# On the biaxial strain in the (0001) plane required for a prescribed volume per atom of ZrSiC2 (P6_3mc)

Using VASP at the PBE level, we search for the biaxial strain in the (0001) plane at which the volume per atom of ZrSiC2 (P6_3mc) equals 13.441 Å³ within 0.020 Å³. The set of settings at which runs were possible comprises -0.75, 0, +0.75 and +1.5 % and no others.

The search starts at +0.75 % and returns 13.584 Å³.

The current value is too high. As stretching a crystal usually gives it more volume, the appropriate next setting is 0 %, for which the calculation returned 13.435 Å³.

The value thus meets the target of 13.441 Å³ within the stated tolerance, and the search ends here after two runs.